# The biaxial strain in the (100) plane at which Na2CuF4 (P2_1/c) reaches a target strain normal to the plane

We look for the biaxial strain in the (100) plane that brings the strain normal to the plane of Na2CuF4 (P2_1/c) to 1.3 % within 0.1 %, calculating with PET-OMat-S in UPET. Within this protocol, a run can be made at each of -1.5, -0.75, +0.75 and +1.5 %, and at no setting outside this list.

We begin at +1.5 %, which yields -1.1 %. The present result is too low, and a crystal that is stretched in a plane usually gets thinner across it. This points to -0.75 % as the next setting. There the value comes out at 0.7 %. Assuming a straight-line dependence through the last two runs, the target would be met at about -1.50 %. At -1.5 %, the nearest available setting, the result is 1.3 %. With this the target of 1.3 % is met within the tolerance, and the search is complete.